# A search among crystals that contain aluminium for a prescribed minimum direct gap

This study searches 12 crystals that contain aluminium for a minimum direct gap of 5.95 eV within 0.20 eV. Each candidate is evaluated in turn with GLLB-SC as implemented in GPAW. The calculations employ structures relaxed in advance with r2SCAN.

Known values of the mean atomic mass for all candidates are summarised as follows.

```
candidate         mean atomic mass (u)
ScNb2AlO8 (C222)                 32.15
Al3GaAs2P2 (Pm)                  45.31
Al4AsP3 (Cm)                     34.47
Al2GaInO6 (R3)                   33.45
Rb2KAlF6 (Fm-3m)                 35.10
ScAlN2 (R3m)                     24.99
InAlSb2 (R3m)                    96.33
Al2InAs3 (P3m1)                  65.59
GaAlN2 (I-42d)                   31.18
AlSb (wurtzite)                  74.37
ScAl3N4 (Cm)                     22.74
InAlSb2 (P3m1)                   96.33
```

Among crystals that contain aluminium, previous calculations show that a higher mean atomic mass generally accompanies a smaller minimum direct gap. The selection is informed by this correlation.

We begin with Al2InAs3, for which the minimum direct gap is 1.74 eV. As this falls short of the target, a crystal with a lower mean atomic mass is chosen next: GaAlN2, with 31.18 u, which gives 4.63 eV. The result is below the target, so ScAl3N4, with a lower mean atomic mass of 22.74 u, is calculated next and gives 5.95 eV. Agreement with 5.95 eV is achieved within the tolerance, identifying this crystal as the one sought.